At which biaxial strain in the (001) plane does the minimum direct gap of SnO2 (rutile) reach 1.02 eV, within 0.01 eV? Calculations with PBEsol in VASP answer this. Runs can be made at -2.4, -1.6, -0.8 and 0 % only.

A first calculation at −2.4 % yields 1.10 eV. A result that is too high at an extreme setting leaves settings on one side only. The search therefore continued with −0.8 %. This run gave 0.95 eV. A straight line through the last two runs reaches the target at about −1.55 %. The nearest available setting is −1.6 %. It gives 1.02 eV. This is within the tolerance, and the search ended.